We seek the strain along [0001] under uniaxial stress at which Al8Sb3As3P2 (P3m1) has a density of 3.63 g/cm³, to within 0.01 g/cm³, and determine it with r2SCAN calculations in VASP 6.6.1. We are restricted to the settings -2.4, -1.2, 0, +1.2 and +2.4 %, since these are the only ones for which calculations can be run.

A first calculation at 0 % yields 3.66 g/cm³. The value so far is too high. Since stretching a crystal usually lowers its density, the next setting lies on the side that corrects this, and it is +2.4 %. It gives 3.61 g/cm³.

By a linear estimate from the two latest runs the target lies at about +1.4 %, so the next run is made at +1.2 %, the nearest setting available. It gives 3.63 g/cm³. This is close enough to the target, and no further run is needed.